Calculations with PBEsol in VASP seek the pressure at which the density of states near the Fermi level of NiPt (P4/mmm) equals 1.853 states/eV per atom, within 0.010 states/eV per atom. Runs can be made at 0, 4, 8 and 16 GPa only.

A first calculation at 8 GPa yields 1.833 states/eV per atom.

This is too low. One run does not show which way to go. A second run is made at 4 GPa. It gives 1.884 states/eV per atom.

The results for 4 GPa and 8 GPa lie on either side of the target of 1.853 states/eV per atom. These two settings are neighbours, so no setting between them is available. Neither result is within the tolerance. The nearer one is 8 GPa, at 1.833 states/eV per atom. A straight line between them gives about 6.4 GPa.